My aim was to find a crystal among 12 crystals of space group P3m1 with a density of 9.204 g/cm³, allowing a deviation of 0.200 g/cm³. Each candidate was calculated separately with SevenNet-l3i5 in SevenNet 0.13.0. The candidates and their known mean atomic mass are given in the following table.

```
candidate,mean atomic mass (u)
Al8AsP7,32
AlGa3In2P6,54
LaLuO3,72
SiGe3Sn4,90
Zn2SeS,60
Hf3Ti3Si2C4,65
ZrHfVN3,60
Si2Ge2SnC,55
InNiAg,94
AlGaIn2N4,48
Zr3HfV2Re6,139
CaGaGeH,46
```

My choice was guided by a trend in earlier results for crystals of space group P3m1: those with a higher mean atomic mass mostly also have a higher density.

My first calculation was for Si2Ge2SnC, with a result of 4.679 g/cm³. Since the result was below the target, I moved to a higher mean atomic mass and tried InNiAg (94 u), which gave 9.230 g/cm³. The calculation for InNiAg gave 9.230 g/cm³, which is close enough to 9.204 g/cm³. In total I needed two runs.